# Finding the share of Os replaced by Fe at which In3Os (P4_2/mnm) reaches a target extinction coefficient at 193 nm

The task is to tune the share of Os replaced by Fe for In3Os (P4_2/mnm) until its extinction coefficient at 193 nm is 2.44, give or take 0.01. Each run is a PBEsol calculation in VASP. Only 0, 25, 50 and 100 % can be used as settings.

At 0 %, the first run gives 2.52. The first run used the setting at one end of the range, and its value came out too high. Only settings on one side remain, so 50 % is next. It gives 2.44. The tolerance is met, and no further run is needed.